Which of these 12 crystals that contain oxygen has a band gap of 1.8 eV, within 0.2 eV? I calculated the band gap with PBE+D4 in VASP, one candidate at a time. The crystal structures were relaxed with PBE before these calculations.

Known mean atomic mass of the candidates:

```
candidate,mean atomic mass (u)
NaInO (P4/mmm),51
CuO (P6_3mc),40
MgSiO3 (C2/m),20
CdO (P6_3mc),64
Mg4As2O9 (P-3c1),26
AlInO3 (R32),38
MgZn2Cd3O6 (P3m1),49
SiO2 (P6_3/mmc),20
Ga2O3 (C2/m),37
AlInO3 (R3),38
InHO2 (Pmn2_1),37
LaBO3 (P2_1/m),40
```

I chose the next candidate using a trend from earlier results for crystals that contain oxygen: where the mean atomic mass is higher, the band gap is mostly smaller.

The first candidate is CuO, and its band gap comes out as 0.0 eV. That is too low, so next is a crystal with a lower mean atomic mass: Mg4As2O9, with 26 u. It gives 3.1 eV. That is too high, so next is a crystal with a higher mean atomic mass: Ga2O3, with 37 u. It gives 2.0 eV. This is the crystal I was looking for, so the search ends here.